One of 11 crystals of space group R3m that contain arsenic is wanted whose band gap is 1.087 eV within 0.080 eV. The band gap comes from HSE06 runs in VASP, one crystal per run. Before the property calculations, each structure was relaxed with LDA. The table gives the known mean atomic mass of every candidate.

| candidate | mean atomic mass (u) |
|---|---|
| Al3Ga2As5 | 59.50 |
| AlGa4As3P2 | 59.26 |
| GaAlAs2 | 61.64 |
| GaInAsP | 72.61 |
| SbAs | 98.34 |
| SbAs3 | 86.63 |
| AlBAs2 | 46.91 |
| Al2BiAs | 84.47 |
| Al3BAs4 | 48.93 |
| Al3GaAsP3 | 39.81 |
| GaBSbAs | 69.30 |

Earlier results for crystals of space group R3m that contain arsenic show that those with a higher mean atomic mass mostly have a smaller band gap. This guides the choice of candidates. We start with Al2BiAs and obtain 0.395 eV. Since that is too low, GaInAsP, with a lower mean atomic mass of 72.61 u, is next. Result: 0.867 eV. The linear estimate is a mean atomic mass of about 67.08 u. Of the remaining candidates, GaBSbAs comes closest with 69.30 u, and it gives 0.000 eV. GaBSbAs breaks the rule of thumb: its result lies further from the target, so more than the mean atomic mass plays a part. Since that is too low, AlBAs2, with a lower mean atomic mass of 46.91 u, is next. Result: 1.053 eV. This is the crystal that was looked for. Total: four runs.